## Matching a target formation energy within crystals that contain hafnium

Find one of 12 crystals that contain hafnium whose formation energy is -2.6739 eV/atom, within 0.1000 eV/atom. You compute the candidates one after another using PBEsol in VASP.

We start from known values. The next table gives the mean nearest-neighbour distance of each candidate from earlier work.

| candidate | structure | mean nearest-neighbour distance (Å) |
|---|---|---|
| ZrHfTi2O8 | Imm2 | 1.965 |
| HfNiSiGe | Pm | 2.448 |
| HfGe2SnO8 | I-4 | 1.838 |
| Mg4HfTiSe8 | P222_1 | 2.560 |
| Hf5As5O2 | C2/m | 2.379 |
| HfSiO4 | P-6m2 | 1.698 |
| ZrHfMo4N6 | C2/m | 2.125 |
| ZrHf3O8 | Amm2 | 2.061 |
| ZrHf6TiO16 | Amm2 | 2.005 |
| HfNb2O6 | P-3m1 | 2.123 |
| BaSrHfPbO6 | F-43m | 2.238 |
| ZrHfS4 | P2_1/m | 2.543 |

The choice follows a trend from earlier results for crystals that contain hafnium. Where the mean nearest-neighbour distance is larger, the formation energy is mostly higher as well. The first candidate is ZrHf3O8, and its formation energy comes out as -3.6169 eV/atom. That is too low, so the next candidate has a larger mean nearest-neighbour distance: BaSrHfPbO6, with 2.238 Å. It gives -2.6163 eV/atom. The value is close enough to -2.6739 eV/atom, so this crystal is the answer.